The surface energy of Al3Ni (R-3m) depends on the thickness of a film with (11-20) faces. Which thickness of a film with (11-20) faces gives 1.282 J/m², within 0.004 J/m²? EAM calculations in LAMMPS 22 Jul 2025 are used to find out. Runs are available only at 4.2, 5.7, 7.1 and 8.5 Å.

The search starts at 7.1 Å. The result is 1.294 J/m². The result is too high. One point does not give a direction. So the next run is at 5.7 Å, giving 1.308 J/m². Moving in that direction does not help. At 8.5 Å, on the other side, the result is 1.283 J/m². That is close enough to 1.282 J/m². Search done after three runs.